### Memo: biaxial strain in the (100) plane needed to reach a target density for Ba2TaAlO6 (P4/mmm)

To find the biaxial strain in the (100) plane that brings the density of Ba2TaAlO6 (P4/mmm) to 7.725 g/cm³ (within 0.020 g/cm³), a series of PBEsol calculations was run in VASP. Runs are available only at -2, -1, 0, +1 and +2 %.

At 0 %, the starting point, the result is 7.561 g/cm³. At this stage the value is too low. Given that stretching a crystal usually lowers its density, −2 % is the setting to try. It returns 7.772 g/cm³. Since the results at −2 % and 0 % bracket the target, the next run is at −1 %, which lies between them. Result: 7.667 g/cm³. No available setting meets the target. Neighbours −2 % and −1 % bracket 7.725 g/cm³, yet both miss the tolerance. Closest: −2 %, at 7.772 g/cm³. Linear interpolation puts the target at about −1.6 %.

Below is the complete list of runs, kept in the order they were performed.

| strain (%) | density (g/cm³) |
|---|---|
| 0 | 7.561 |
| −2 | 7.772 |
| −1 | 7.667 |